Target: a density of 4.8 g/cm³ for ZnS (wurtzite), within 0.1 g/cm³. Setting to vary: share of S replaced by Se. Each value is calculated with r2SCAN+D3(BJ) in the unnamed plane-wave code. Runs are possible only at 0, 16.7, 50, 83.3 and 100 %.

We start at 0 %. The result is 4.2 g/cm³. As the first run was made at an end of the range and fell short, there is just one direction left to explore. Trying 16.7 % gives 4.4 g/cm³. The linear estimate from the last two runs is about 50 %. We take 50 %, the closest available setting. The result is 4.8 g/cm³. Close enough. The search stops after three runs.